## Finding a suitable density of states near the Fermi level among crystals that contain tungsten

One by one, 13 crystals that contain tungsten are calculated with rev-vdW-DF2 in CP2K, with the goal of finding a density of states near the Fermi level of 0.73 states/eV per atom within 0.02 states/eV per atom. The crystal structures entering these calculations had been relaxed with PBEsol in a prior step. For every candidate, the mean atomic mass is known in advance and is given in the following table.

```
candidate  structure  mean atomic mass (u)
TiWC            P3m1                    81
VWN2            Imm2                    66
WSi2          I4/mmm                    80
Li2WGeTe6         R3                   104
HfWC            P3m1                   125
WMo4            Fmmm                   114
TaW2            Fmmm                   183
WMo3C4          Imm2                    65
ZrWC            P3m1                    96
TiWSi2Ge2       F222                    72
WSiGe           I4mm                    95
TaWC            P3m1                   126
Ta3Al2W3         R32                   144
```

For crystals that contain tungsten, earlier results indicate that the density of states near the Fermi level is mostly higher where the mean atomic mass is higher. This relation helps in choosing which candidate to try. For WMo3C4, the first candidate, the calculated density of states near the Fermi level is 0.19 states/eV per atom. That falls short of the target, which points to a higher mean atomic mass. The next candidate is Ta3Al2W3 (144 u), and it yields 0.85 states/eV per atom. The last two results, joined by a straight line, point to a mean atomic mass of about 130 u. We take TaWC, whose mean atomic mass of 126 u is closest, and obtain 0.33 states/eV per atom. After three runs, the search closes without finding the crystal it was looking for. Judging from the results and the guiding rule, that crystal should have a mean atomic mass somewhere between 126 u and 144 u, yet no remaining candidate lies in this interval. The nearest value obtained was 0.85 states/eV per atom, for Ta3Al2W3.